### Finding the pressure that gives HfC (rock salt) a chosen density

We want to find the pressure at which HfC (rock salt) has a density of 13.03 g/cm³, give or take 0.04 g/cm³. To do so, we run calculations with PBE+SOC in VASP. Only the following settings can be computed: 0, 4, 8 and 16 GPa.

The search opens at 16 GPa, with a result of 13.39 g/cm³. The value so far is too high. Since pressure raises the density, the next setting to try is 4 GPa, on the side this points to. It gives 12.82 g/cm³.

The last two points, joined by a straight line, suggest about 8.4 GPa. So the next run is at 8 GPa, the nearest setting, with a result of 13.02 g/cm³. That result lies within the tolerance, and the search ends here, after three runs.